At which biaxial strain in the (0001) plane does La2TiPbO6 (R-3) reach a volume per atom of 16.29 Å³, within 0.04 Å³? We answer this with PBE calculations in VASP. The available settings are 0, +1.2, +2.4 and +3.6 %, and runs are limited to these.

At 0 %, the first result is 15.39 Å³. So far the result is too low. Given that stretching a crystal usually gives it more volume, +1.2 % is the natural next step, and it gives 15.67 Å³. Linearly, the last two runs point to about +3.9 %. Running at +3.6 %, the nearest available, yields 16.29 Å³. This lies within the tolerance of the target, so the search ends after three runs.